Using UPET with PET-OMat-S, candidates among 12 crystals that contain platinum are calculated one by one until one has a Young's modulus of 107.0 GPa, within 5.0 GPa. Each candidate already has a calculated formation energy. These are:

| candidate | formation energy (eV/atom) |
|---|---|
| LaPt2Si (R-3m) | -1.03 |
| FeCoNi4Pt3 (Cm) | -0.12 |
| Co7Pt (Fm-3m) | 0.00 |
| Co2NiPt5 (I4/mmm) | -0.07 |
| Mn2Co3Pt3 (Pmm2) | -0.14 |
| Fe2PdPt5 (I4/mmm) | -0.20 |
| MnCoNi4Pt2 (Pmm2) | -0.13 |
| MnFe4Co3Pt2 (Pm) | -0.10 |
| GdYPt2Bi2 (R3m) | -1.00 |
| CoNi12PdPt2 (Fmm2) | -0.01 |
| TiPtSi4 (R-3m) | -0.36 |
| Fe2Ni2Pt (I4mm) | -0.09 |

Among crystals that contain platinum, a higher formation energy mostly goes with a higher Young's modulus, according to earlier results. The choice follows this.

Run 1 is LaPt2Si. Result: 86.8 GPa.

The result is below target. Next comes GdYPt2Bi2, whose formation energy is higher at -1.00 eV/atom, and it gives 106.1 GPa.

Match found. The search ends with this crystal.